Goal: find the biaxial strain in the (100) plane at which VF4 (Cmmm) has a volume per atom of 13.510 Å³ within 0.020 Å³, using PBE+D3(BJ) calculations in GPAW 26.7.0. Sampling is restricted to -2, -1, 0, +1 and +2 %, with nothing in between.

A first calculation at 0 % returns 13.643 Å³.

So far the result is too high. Because stretching a crystal usually gives it more volume, the search turns to -1 %. The run there gives 13.516 Å³. This falls within the tolerance, so the search for 13.510 Å³ ends with two runs.